Among 13 crystals that contain copper, I look for a transverse speed of sound of 2.410 km/s within 0.060 km/s. Each candidate is calculated in turn with PET-OMat-S in UPET 0.3.1. I use the known mean atomic mass of the candidates, given below, to guide the search.

```
candidate    structure  mean atomic mass (u)
Ti3Cu2Mo        P4/mmm                    61
Co4Ni3Cu         P-4m2                    59
CuAg2Rh         P4/mmm                    96
Al12CuPt3        Im-3m                    61
Co2Ni3Cu2           Cm                    60
Mn6FeCu           Pm-3                    56
LaZnCu            Imm2                    89
Al2Cu2Te3S          C2                    74
GaCu6Sb           Pmm2                    72
Al3CuAs2Se2      P-4m2                    57
Ta7Cu6            R-3m                   127
NiCu2Ir           P3m1                    95
NiCuAg2Sn2        Immm                    96
```

Since earlier results for crystals that contain copper mostly pair a higher mean atomic mass with a lower transverse speed of sound, I use the mean atomic mass to pick which candidate to try.

1. Mn6FeCu is calculated first and gives 3.230 km/s.
2. With the result above the target, I move to LaZnCu, whose mean atomic mass of 89 u is higher. The calculation gives 1.496 km/s.
3. Drawing a straight line through the two most recent results, I place the target at a mean atomic mass of about 72 u. Among those left, GaCu6Sb (72 u) lies nearest and gives 2.026 km/s.
4. The last two results, joined by a straight line, place the target at a mean atomic mass of roughly 60 u. I take Co2Ni3Cu2, whose mean atomic mass of 60 u is closest, and obtain 2.968 km/s.
5. Since the value is too high, the next candidate should have a higher mean atomic mass. I take Ti3Cu2Mo (61 u), which yields 2.387 km/s.

This crystal matches the target of 2.410 km/s within the tolerance, so it is the one I was looking for. The search took five runs.